The question is which of 9 crystals of space group Pmm2 has an effective hole mass of 1.97 mₑ, within 0.04 mₑ. The effective hole mass is calculated for one candidate at a time with PBE in GPAW.

The minimum direct gap of every candidate is known from earlier calculations. It is listed below.

| candidate | minimum direct gap (eV) |
|---|---|
| Zr3HfS8 | 0.95 |
| Cd8Te6SeS | 0.46 |
| YScAl2N4 | 0.98 |
| Pb2SeS | 0.43 |
| Sr2TaBiO6 | 2.19 |
| CdPbTeSe | 1.31 |
| Na2Ag2BrCl3 | 2.28 |
| B4P3N | 0.70 |
| MgZn3S4 | 2.27 |

This search draws on earlier results for crystals of space group Pmm2. In those, the effective hole mass was mostly larger when the minimum direct gap was larger. The next candidate is chosen accordingly. The calculation for CdPbTeSe comes first. Its effective hole mass is 0.56 mₑ. This is below the target. The next candidate should have a larger minimum direct gap. The choice is Na2Ag2BrCl3 (2.28 eV), which gives 1.98 mₑ. This crystal meets the target of 1.97 mₑ. The search ends here.